Finding the strain along [001] under uniaxial stress that gives BaSrTi2O6 (P4/mmm) a chosen mean nearest-neighbour distance

To find the strain along [001] under uniaxial stress at which BaSrTi2O6 (P4/mmm) has a mean nearest-neighbour distance of 2.135 Å within 0.001 Å, runs at several settings are calculated with rigid-ion Morse in LAMMPS 22 Jul 2025. Calculations are available only at -1.5, -0.75, 0, +0.75 and +1.5 %.

Starting at -0.75 %, the result is 2.131 Å.

So far the value is too low. It is known that stretching a crystal usually moves its atoms apart, and this points to +0.75 % as the next setting. The calculation there gives 2.137 Å.

On a straight line through the last two runs, the target falls at roughly +0.25 %. The next run is therefore at 0 %, which gives 2.134 Å.

The result is within the tolerance, and with that the search is complete after three runs.